### Tuning the basal-plane Drude plasma energy of Ti (hcp) by pressure

The question considered here is the pressure at which Ti (hcp) attains a basal-plane Drude plasma energy of 4.007 eV, with a tolerance of 0.006 eV. Calculations with PBEsol, carried out in the unnamed code, are used to answer it. Calculations are available only at 0, 1.5, 3 and 4.5 GPa.

A first calculation at 3 GPa yields 3.993 eV. The value is lower than the target. To establish which way to proceed, a second calculation is performed at 1.5 GPa, which yields 3.956 eV. The last step moved the value away from the target. The next run is therefore made on the other side, at 4.5 GPa, and gives 4.024 eV. The results for 3 GPa and 4.5 GPa, two neighbouring settings, enclose the target of 4.007 eV, and no setting between them is available. Neither result is within the tolerance. The closer one is 3 GPa, with 3.993 eV, and a straight-line estimate reaches the target at about 3.7 GPa.